Searching crystals that contain silicon for a target band gap

Among 14 crystals that contain silicon, we look for a band gap of 1.761 eV, with a tolerance of 0.200 eV. The band gap is calculated with PBE+D3(BJ) in GPAW 26.7.0, one crystal after another. Structure relaxation had been done separately, with PBE.

Each candidate's mean atomic mass is available in advance, as listed below.

| candidate | structure | mean atomic mass (u) |
|---|---|---|
| MgSiN2 | P-6m2 | 20.1 |
| Si5Ge2SnC4 | P3m1 | 37.7 |
| Ca2Hg3Si | R-3m | 118.3 |
| Si2GeSnO8 | Pm | 31.3 |
| SiO2 | rutile | 20.0 |
| Mg3ZnSi4N8 | P1 | 22.7 |
| SnSiO4 | P-42_1m | 35.1 |
| SiGe2Pb3 | P3m1 | 132.5 |
| BeSiAs2 | I-42d | 46.7 |
| Si5GeN8 | Pm | 23.2 |
| Si3GeSnC3 | Pmm2 | 39.0 |
| Ca3SiO5 | R3m | 25.4 |
| Ce2Al2SiGe | Imm2 | 72.5 |
| Mg3SiO5 | R3m | 20.1 |

In earlier results for crystals that contain silicon, a higher mean atomic mass usually came with a smaller band gap. The search makes use of this.

We start with Si3GeSnC3, which gives 0.000 eV. Too low, so we pick a lower mean atomic mass. For SiO2, with 20.0 u, we get 5.149 eV. A straight line through the last two points reaches the target at a mean atomic mass near 32.5 u. The best match left is Si2GeSnO8, with a mean atomic mass of 31.3 u, which gives 1.786 eV. This crystal meets the target of 1.761 eV, so the search stops after three runs.